A value of the biaxial strain in the (001) plane is sought for which InCu7O4 (C2/m) has a maximum zone-centre phonon frequency without LO shift of 664.3 cm⁻¹, within 0.7 cm⁻¹. The maximum zone-centre phonon frequency without LO shift is calculated with PBEsol using the unnamed plane-wave code. Calculations are available only at the settings -3, -2, -1 and 0 %.

A first calculation is made at 0 %, with the result 654.9 cm⁻¹.

The first run was made at an extreme of the available settings, and the value obtained was too low. Only the settings on one side therefore remain, and -2 % is taken next. It gives 664.0 cm⁻¹.

The target of 664.3 cm⁻¹ is thus reached within the tolerance, and the search ends here.